At what biaxial strain in the (10-10) plane does YScAlN3 (P3m1) have a mean nearest-neighbour distance of 2.176 Å, within 0.002 Å? This is determined by calculation, using PBEsol in VASP 6.6.1. Runs are limited to -2.4, -1.6, -0.8 and 0 %, and no intermediate settings are available.

A first calculation at −0.8 % yields 2.193 Å. The result stands too high, and stretching a crystal usually moves its atoms apart. On that basis −1.6 % is chosen next and gives 2.177 Å. The result is within tolerance of the target of 2.176 Å, and the search closes here.